# Finding a crystal with a given density among crystals of space group P3m1

Which of 11 crystals of space group P3m1 has a density of 5.5 g/cm³, within 0.1 g/cm³? To find out, we calculate the density with PBEsol in VASP, one candidate at a time.

For each candidate we already know the mean atomic mass, as the following table shows.

\begin{tabular}{lr}
\hline
candidate & mean atomic mass (u) \\
\hline
MgCdNF & 42.43 \\
HfSi5SnC5 & 41.47 \\
Al3GaIn2Sb6 & 92.57 \\
Zn5HgTe4Se2 & 99.65 \\
Ge2Pb & 117.49 \\
YAl4BN6 & 24.31 \\
In4SbAs2P & 95.23 \\
Al3In3As4N2 & 62.76 \\
Al2Ga3SbN6 & 39.08 \\
AlB2As3 & 45.56 \\
MoSnPbC & 108.47 \\
\hline
\end{tabular}

Earlier results for crystals of space group P3m1 show that those with a higher mean atomic mass mostly have a higher density. We used this to guide our choice of candidates. The first candidate is Zn5HgTe4Se2, and its density comes out as 6.1 g/cm³. This is too high, so we next take a crystal with a lower mean atomic mass: Al3GaIn2Sb6, whose mean atomic mass is 92.57 u. It gives 5.0 g/cm³. Drawing a straight line through the last two results, we expect the target near a mean atomic mass of 95.79 u. The closest remaining candidate is In4SbAs2P (95.23 u), which yields 5.4 g/cm³. This crystal is therefore the one we set out to find, with 5.5 g/cm³ as the target, and no further candidates needed checking.